Aim: a crystal among 11 crystals that contain niobium with a volume per atom of 17.3 Å³, within 0.3 Å³. Method: PET-MAD-S 1.6 in UPET 0.3.1, one candidate at a time. The mean atomic mass is already known for each candidate:

```
candidate          mean atomic mass (u)
Ti2NbVN4 (C2/m)                   36.95
NbMoSi3C5 (Cm)                    33.32
TiNb (CsCl type)                  70.39
LiNbSe3 (C2/c)                    67.35
Zr2Nb6C3N5 (P3m1)                 52.87
Nb2AlC (P6_3/mmc)                 56.20
TaNb5P6 (Cm)                      69.28
TaNb6P7 (R-3m)                    68.23
Nb2W3 (I4/mmm)                   147.47
Ta3Nb (Cmmm)                     158.94
SrTaNb2O6 (Amm2)                  55.04
```

For crystals that contain niobium, earlier results show the mean atomic mass and the volume per atom mostly rising together: a higher mean atomic mass, a larger volume per atom. I choose the candidates with this in mind.

I start with SrTaNb2O6. Its volume per atom comes out as 12.7 Å³. Too low. The next candidate has a higher mean atomic mass: TiNb (70.39 u). The result is 17.5 Å³. The result is close enough to 17.3 Å³, so this crystal is my answer.